Among 9 elemental crystals, which reaches an elastic constant C33 of 681 GPa to within 20 GPa? LAMMPS calculations with EAM, one candidate at a time, will tell. Earlier calculations give the following volumes per atom for the candidates.

```
candidate  structure  volume per atom (Å³)
Zr               hcp                23.404
Re               hcp                14.709
Pt               hcp                15.075
Mg          P6_3/mmc                22.732
Ru               hcp                13.581
Au               hcp                17.032
Ag          P6_3/mmc                17.159
Au          P6_3/mmc                17.007
Pd          P6_3/mmc                14.774
```

In earlier results for elemental crystals, volumes per atom and elastic constants C33 mostly move in opposite directions: a larger volume per atom, a lower elastic constant C33. The selection follows this trend.

We start with Zr and obtain 180 GPa.

Below the target. Next is Au (hcp), whose volume per atom is smaller at 17.032 Å³, with a result of 229 GPa.

The result is below the target. We move to a smaller volume per atom and take Ru (13.581 Å³), which gives 792 GPa.

Linear estimate: volume per atom ≈ 14.261 Å³. Closest remaining candidate: Re, at 14.709 Å³. Result: 681 GPa.

This crystal is the one sought, and the search ends here.